Here are 10 crystals that contain bismuth. We want one whose maximum zone-centre phonon frequency without LO shift comes to 791 cm⁻¹, within 20 cm⁻¹. Candidates are calculated one after another with MACE-MPA-0 in MACE 0.3.16.

The volume per atom of every candidate is known from previous calculations. Here they are.

| candidate | structure | volume per atom (Å³) |
|---|---|---|
| MgSnBi2O6 | P4/mmm | 12.940 |
| MgZrBi2 | R-3m | 27.509 |
| BaCa2Bi2 | Cmc2_1 | 38.279 |
| GaInBi2Se6 | P-6m2 | 29.279 |
| Al3B3Bi2SbAs3 | Cm | 21.838 |
| Ba2Au3Bi3O8 | R32 | 17.788 |
| AuRhBi4 | I422 | 25.457 |
| KHf2BiO6 | I-42m | 13.777 |
| Ge2BiSb3Te8 | Pm | 30.880 |
| Sr2NbBiO6 | I4/m | 15.384 |

Among crystals that contain bismuth, a larger volume per atom usually goes with a lower maximum zone-centre phonon frequency without LO shift. The search uses this as a guide. The first candidate is Sr2NbBiO6. Its maximum zone-centre phonon frequency without LO shift comes out at 713 cm⁻¹. The result is too low. The next pick is MgSnBi2O6, with a smaller volume per atom of 12.940 Å³. It returns 783 cm⁻¹. The result falls within the tolerance. This is the crystal the search set out to find.